# Searching crystals of space group R3m for a target Debye temperature

The aim here is to find, among 12 crystals of space group R3m, one with a Debye temperature of 483.37 K to within 10.00 K. Each candidate gets its own PET-MAD-S 1.6 calculation in UPET, one after the other. We already have the volume per atom for all candidates from earlier work, as follows.

| candidate | volume per atom (Å³) |
|---|---|
| Al4SbAsP2 | 23.180 |
| Mg3Pb5SeS7 | 23.533 |
| Zn5Cd2S7 | 21.142 |
| MgSnN2 | 14.109 |
| Tl3S3N | 24.456 |
| K3Li3AsP | 27.389 |
| HfNb2V2N5 | 10.181 |
| Al4Ga4Sb7As | 28.357 |
| Sr2LiPt | 32.912 |
| Si4Ge4SnC | 20.384 |
| VWCS | 12.536 |
| ZrMoCN | 11.330 |

Earlier results for crystals of space group R3m show that those with a larger volume per atom mostly have a lower Debye temperature. We use this to guide the choice.

1. We began with ZrMoCN, whose Debye temperature comes out at 581.61 K.
2. That is too high, so we moved to a crystal with a larger volume per atom: MgSnN2, at 14.109 Å³. It gives 490.31 K.

So this is the crystal we were looking for, and the search ends after two runs.